# Adjusting the strain along [11-20] under uniaxial stress to set the volume per atom of Ti3Ga (P6_3/mmc)

The task here is to find the strain along [11-20] under uniaxial stress at which the volume per atom of Ti3Ga (P6_3/mmc) comes to 15.932 Å³, within 0.009 Å³. We answer it by calculation with r2SCAN+rVV10 in the unnamed plane-wave code. For this question the available settings are -1.5, -0.75, 0, +0.75 and +1.5 %, and the answer must be drawn from among them.

At 0 %, the starting point, the result is 16.017 Å³. The value so far is too high. Since stretching a crystal usually gives it more volume, the next setting lies on the side that corrects this, and it is -1.5 %. It gives 15.926 Å³. The result meets the target of 15.932 Å³ within the tolerance, which ends the search after two runs. Between the runs, interpolation puts the point where the value is exactly 15.932 Å³ at about -1.401 %.